The task is to find, among 10 crystals that contain silicon, one whose maximum zone-centre phonon frequency without LO shift is 387 cm⁻¹ within 20 cm⁻¹. The maximum zone-centre phonon frequency without LO shift comes from MACE-MPA-0 calculations in MACE 0.3.16, run for one candidate at a time.

The volume per atom of each candidate is already known from earlier calculations:

```
candidate    structure  volume per atom (Å³)
Nb4WSi          P4/mcc                  17.4
Ru4Si3C             R3                  12.7
NbSi6C7            R3m                  11.1
IrRuSiGe          P4mm                  13.6
Ca3SiO           Pm-3m                  21.7
Co2Pd2Si3Ge         Pm                  13.5
Zr3Ti4NbSi8       Pmm2                  16.1
CdSiSeC           P3m1                  19.9
Mg4SiSnO8         P2/m                  10.4
CoNi2Pd3Si3       P3m1                  14.8
```

Earlier results for crystals that contain silicon show that those with a larger volume per atom mostly have a lower maximum zone-centre phonon frequency without LO shift. That guides the choice of the next candidate.

The first candidate is Zr3Ti4NbSi8, with a maximum zone-centre phonon frequency without LO shift of 363 cm⁻¹. Too low. The next candidate is CoNi2Pd3Si3, whose volume per atom is smaller at 14.8 Å³, and it gives 391 cm⁻¹. The value is acceptably close to 387 cm⁻¹, which makes this crystal the answer.